I wanted to know at which strain along [100] under uniaxial stress the density of ScTaO4 (I-4m2) reaches 6.166 g/cm³, within 0.006 g/cm³. I answered this with calculations using AM05 in SIESTA. The answer has to come from runs at -3, -1.5, 0, +1.5 and +3 %, as I cannot run at any other setting.

My first run was at −1.5 %, and the result is 6.143 g/cm³.

So far the value is too low. Since stretching a crystal usually lowers its density, I moved to −3 %, which gives 6.167 g/cm³.

This is within the tolerance, so I ended the search here.

Between the runs, an interpolation puts exactly 6.166 g/cm³ at about −2.94 %.